The question here is which biaxial strain in the (001) plane brings the density of TiW (CsCl type) to 12.05 g/cm³, with a tolerance of 0.01 g/cm³. The runs were done with PW91 in ABINIT 10.8.3. We can run the calculations at -1, -0.5, 0, +0.5 and +1 %, and at no other settings.

The search begins with a run at 0 %, which gives 11.98 g/cm³. Because stretching a crystal usually lowers its density, a value that is too low calls for -1 % next. This run gives 12.05 g/cm³. That is close enough to the target of 12.05 g/cm³, and the search stops.